### Solving for the biaxial strain in the (001) plane at which HfTi3O8 (P2/m) reaches a target mean nearest-neighbour distance

The biaxial strain in the (001) plane is varied for HfTi3O8 (P2/m). The aim is a mean nearest-neighbour distance of 1.9766 Å, with a tolerance of 0.0009 Å. UPET 0.3.1 computes each run with PET-MAD-S 1.6. The available settings are -2.4, -1.2, 0, +1.2 and +2.4 %. No others can be used.

First run: at 0 %, the value is 1.9743 Å. The value so far is too low. We know that stretching a crystal usually moves its atoms apart. The next setting is therefore +1.2 %. It gives 1.9765 Å. That lies within the tolerance. The search took two runs.